**On the strain along [100] under uniaxial stress required for a prescribed minimum direct gap of Mg3ZnO4 (Cmmm)**

The target is a minimum direct gap of 3.165 eV for Mg3ZnO4 (Cmmm), within 0.005 eV. The corresponding strain along [100] under uniaxial stress is located by a sequence of PBE calculations in FLEUR. Within the present scheme, calculations are possible exclusively at 0, +0.5, +1 and +1.5 %.

At 0 %, the first calculation yields 3.232 eV.

The search began at an extreme of the available settings. The value obtained there was too high, which leaves only settings on one side. Of these, +0.5 % is taken next and gives 3.198 eV.

The straight line through the two most recent results meets the target at roughly +0.99 %. At +1 %, the nearest setting that can be used, the calculation gives 3.164 eV.

This meets the target: at +1 % the value is 3.164 eV, after three runs in total.